Ti8Al4CN3 (P-3m1): mean nearest-neighbour distance against strain along [1-100] under uniaxial stress

The mean nearest-neighbour distance of Ti8Al4CN3 (P-3m1) should come to 2.2679 Å, within 0.0020 Å. Runs with PET-MAD-S 1.6 in UPET search for the strain along [1-100] under uniaxial stress that gives it. Settings are limited to -3, -2, -1 and 0 %.

First run at 0 %: 2.2713 Å.

The current result is too high. This points to -2 %, because stretching a crystal usually moves its atoms apart, and the run at -2 % gives 2.2524 Å.

Since the results at -2 % and 0 % bracket the target, -1 % is tried next and gives 2.2617 Å.

The search ends without a match. Of -1 % and 0 %, whose results enclose the target 2.2679 Å, 0 % is closer with 2.2713 Å, but still outside tolerance. A linear estimate places the target at about -0.4 %.